The question addressed here is at which pressure the lattice parameter c of PdPtTe2 (P-3m1) equals 5.576 Å to within 0.003 Å. Calculations with PBEsol in ABINIT 10.8.3 are used to answer it. The available runs are restricted to the settings 0, 1, 2, 3 and 4 GPa.

The first run, at 0 GPa, gives 5.606 Å. As the current value is too high and pressure usually shortens the lattice parameters, the search moves to 1 GPa. The result there is 5.589 Å.

A straight line through the last two runs reaches the target at about 1.8 GPa. The nearest available setting is 2 GPa, which gives 5.574 Å. The value is within the tolerance of the target, so the search stops here, after three runs in total.

The runs described above are listed below in the order in which they were performed.

```
pressure (GPa),c (Å)
0,5.606
1,5.589
2,5.574
```